Picking out one of the crystals that contain cobalt by its transverse speed of sound

Out of 10 crystals that contain cobalt, which one has a transverse speed of sound of 2.4 km/s, within 0.1 km/s? We calculate transverse speed of sound one candidate at a time with EAM in LAMMPS 22 Jul 2025. What we do know up front is the mean atomic mass of every candidate:

```
candidate,mean atomic mass (u)
CoCuAg2 (P-6m2),84.55
Fe7Co5Ni2 (P2/m),57.35
Fe4Co3Pd (Cmmm),63.32
CoAg (WC type),83.40
CoNi3Pd2 (Amm2),74.64
Co4Ag3Pd (R-3m),83.22
Fe2CoPt (Pmmm),91.43
Co2Cu2Ag (R-3m),70.57
Fe3Co5 (Pmm2),57.78
Co3NiCu (R3m),59.81
```

So to pick the next candidate, we lean on what earlier results show for crystals that contain cobalt: those with a higher mean atomic mass mostly have a lower transverse speed of sound.

We start with CoAg, and its transverse speed of sound comes out at 2.2 km/s. This is too low. A crystal with a lower mean atomic mass is next. This is CoNi3Pd2, with a mean atomic mass of 74.64 u. It gives 2.3 km/s. That's within the tolerance of the target, so we have found our crystal.